Task: find which of 11 aluminium-doped crystals that contain sulfur has a maximum gap near the Fermi level of 1.09 eV, within 0.08 eV. Maximum gap near the Fermi level is calculated one candidate at a time with r2SCAN in VASP. Earlier calculations provide the following changes in volume per atom for the candidates.

| candidate | crystal structure | defect | change in volume (%) |
|---|---|---|---|
| Mg3Zn5S8 | Pm | Al-doped, cell of 32 atoms | 0.852 |
| ZnS | wurtzite | Al-doped, cell of 36 atoms | 0.720 |
| Cd3HgSeS3 | R3m | Al-doped, cell of 32 atoms | -0.685 |
| SnSeS | C2 | Al-doped, cell of 24 atoms | -2.862 |
| HfS2 | I-42d | Al-doped, cell of 30 atoms | -2.566 |
| Zn2BeCd3S6 | P3m1 | Al-doped, cell of 36 atoms | -0.500 |
| Cd3HgS4 | Amm2 | Al-doped, cell of 32 atoms | -0.876 |
| Pb5Se4S | R-3m | Al-doped, cell of 30 atoms | -2.282 |
| Zn2CdS3 | P3m1 | Al-doped, cell of 24 atoms | -0.810 |
| Cd4Se3S | P-43m | Al-doped, cell of 32 atoms | -0.372 |
| TiSn3SeS7 | Cm | Al-doped, cell of 24 atoms | -2.795 |

Earlier results for aluminium-doped crystals that contain sulfur show that those with a larger change in volume per atom mostly have a larger maximum gap near the Fermi level. This guides the choice of the next candidate.

Candidate one, Al-doped Mg3Zn5S8, yields 2.89 eV. To bring the value down, Al-doped Pb5Se4S (change in volume per atom -2.282 %, so smaller) is tried: 0.89 eV. Al-doped Cd3HgS4 follows, chosen for its larger change in volume per atom of -0.876 %. Result: 1.12 eV. The target is met within the tolerance, and this crystal ends the search.